### Finding the strain along [100] under uniaxial stress that gives SiGeO4 (Cmmm) a set transverse strain

We sought the strain along [100] under uniaxial stress at which the transverse strain of SiGeO4 (Cmmm) reached 0.28 % to within 0.03 %, using PBEsol calculations in VASP 6.6.1. The search was limited to the settings for which runs were possible, namely -2, -1, +1 and +2 %.

Starting at +2 %, we obtained -0.23 %. Because a crystal that is stretched in one direction usually shrinks across it, and the value so far was too low, we moved to +1 %. It gave -0.12 %. From a straight line through the last two points, the target lay at about -2.6 %. The run at -2 %, the nearest setting, gave 0.28 %. That result lay close enough to the target of 0.28 %, so no further runs were made.